**Ge4Te2SeS (C2/m): setting the mean nearest-neighbour distance by varying the pressure**

At which pressure does the mean nearest-neighbour distance of Ge4Te2SeS (C2/m) come to 2.737 Å, within 0.002 Å? This was determined from LDA calculations in CP2K. Apart from 0, 1, 2 and 3 GPa, no settings are accessible to the runs.

The initial run was done at 0 GPa and yields 2.765 Å. The value so far is too high. Since pressure usually brings the atoms closer together, the next run uses 1 GPa, which gives 2.751 Å. A linear estimate from the last two runs puts the target at about 2.0 GPa. The closest setting available, 2 GPa, was used and gives 2.738 Å. The target of 2.737 Å is thus met within tolerance, and the search stops here.

The table below lists every run mentioned above, in the sequence in which the runs were made.

| pressure (GPa) | mean nearest-neighbour distance (Å) |
|---|---|
| 0 | 2.765 |
| 1 | 2.751 |
| 2 | 2.738 |